The aim is to find the pressure that gives NiPd3Ge4 (Pm) a lattice parameter b of 3.47 Å, to within 0.01 Å. We run calculations with PBEsol in GPAW 26.7.0 to find it. The runs are limited to 0, 2.5, 5, 7.5 and 10 GPa.

At 0 GPa, the first run gives 3.54 Å. The result was too high, so the setting had to change. From physics, pressure usually shortens the lattice parameters. This points to 2.5 GPa, which gave 3.52 Å. The last step went the right way, but not far enough. So we go further, to 5 GPa. This gives 3.50 Å. The last step helped, but it was too small. The next run is at 7.5 GPa, further on. It gives 3.49 Å. The last two runs give a linear estimate of about 12.5 GPa. The nearest available setting is 10 GPa. It gives 3.47 Å. So the target of 3.47 Å is met within the tolerance. It took five runs.